Search among crystals of space group P3m1 that contain carbon for a specified lattice parameter a

This entry records the search for a crystal, among 9 crystals of space group P3m1 that contain carbon, with a lattice parameter a of 3.1386 Å, within 0.0200 Å. The lattice parameter a is calculated with rev-vdW-DF2 in Quantum ESPRESSO, one candidate at a time. The following table lists the candidates together with their mean atomic mass, which is already known.

```
candidate    mean atomic mass (u)
Mo3Ge2Sn2C3                 70.66
SnPbCS                      92.50
TaGeSnC                     96.08
TaSiSnC                     84.94
Ta3Ge2Pb3C4                113.15
Si2GeC3                     27.47
Zr3Ge2Pb3C4                 90.71
Hf2Ge2SnC                  105.49
B2TeC                       40.31
```

In earlier results for crystals of space group P3m1 that contain carbon, those with a higher mean atomic mass have, for the most part, a larger lattice parameter a. The selection of candidates takes this into account.

The search begins with TaGeSnC, for which the calculated lattice parameter a is 3.2869 Å. That is too high, so the next candidate has a lower mean atomic mass: TaSiSnC, at 84.94 u. It gives 3.1440 Å. This crystal therefore meets the target of 3.1386 Å within the tolerance and is the one sought.